Finding the biaxial strain in the (001) plane that gives TiWO4 (I-4m2) the wanted mean nearest-neighbour distance

The goal is a mean nearest-neighbour distance of 1.944 Å for TiWO4 (I-4m2), within 0.004 Å. We vary the biaxial strain in the (001) plane and calculate each setting with PBEsol+U in VASP. The workflow accepts only -2, -1, 0, +1 and +2 % as settings, so the answer has to come from this list.

We start at -2 % and get 1.922 Å.

So far the result is too low. We know that stretching a crystal usually moves its atoms apart, so the next run uses -1 % and gives 1.942 Å. That is close enough to the target of 1.944 Å, and the search ends.